### The strain along [001] under uniaxial stress that brings Ba2LaCu3O7 (Pmmm) to a chosen density

The goal is to find the strain along [001] under uniaxial stress at which the density of Ba2LaCu3O7 (Pmmm) comes to 6.64 g/cm³, give or take 0.01 g/cm³. The tool for this is PBEsol, run in Quantum ESPRESSO. Runs were possible at a fixed set of values, namely 0, +1, +2 and +3 %.

At 0 %, the first calculation yields 6.76 g/cm³.
A known effect guides the next step: stretching a crystal usually lowers its density. The value so far is too high. So the search moves to +1 %. That run gives 6.72 g/cm³.
Following a straight line through the last two points leads to about +3.0 %. The nearest setting on offer is +3 %, and it yields 6.64 g/cm³.
At +3 %, the result is 6.64 g/cm³. That meets the target of 6.64 g/cm³. The search took three runs.